Using UPET 0.3.1 with PET-OMAD-S, we look for the pressure at which the density of Sr3SiS (P3m1) comes to 3.261 g/cm³, to within 0.030 g/cm³. Runs are possible only at 0, 1, 2 and 4 GPa.

A first calculation at 4 GPa returns 3.783 g/cm³. So far the result is too high. Because pressure raises the density, the search turns to 1 GPa. The run there gives 3.418 g/cm³. A straight line through the last two runs reaches the target at about -0.3 GPa. The nearest available setting, 0 GPa, gives 3.254 g/cm³. The target of 3.261 g/cm³ is met within the tolerance, and the search is complete after three runs.